This section searches 12 crystals of space group P3m1 for an elastic constant C12 of 149.5 GPa within 10.0 GPa, calculating one candidate after another with PET-OMat-S in UPET.

The mean nearest-neighbour distance of each candidate is known from earlier calculations and is listed below.

\begin{tabular}{lr}
\hline
candidate & mean nearest-neighbour distance (Å) \\
\hline
SiGeSn2Pb2 & 2.74 \\
Hg6TeS5 & 2.61 \\
TiCo6Si3Pb3 & 2.48 \\
YAl4BN6 & 1.85 \\
ScAl4BN6 & 1.84 \\
Mn2TeS & 2.50 \\
Ge4SnPb & 2.61 \\
Ti2Mo2CN3 & 2.16 \\
Co5Ni4Pt & 2.47 \\
Al3Ga4BAs4N4 & 1.97 \\
Al3Ga2InP6 & 2.40 \\
Cd3SeS2 & 2.59 \\
\hline
\end{tabular}

For crystals of space group P3m1, earlier results indicate that the elastic constant C12 is mostly lower where the mean nearest-neighbour distance is larger. The search uses this as a guide.

Calculation begins with Mn2TeS, which gives 24.8 GPa.

Since the value lies below the target, Co5Ni4Pt is chosen for its smaller mean nearest-neighbour distance of 2.47 Å. It yields 144.3 GPa.

With this result the crystal matches the target of 149.5 GPa within the tolerance, and the search stops.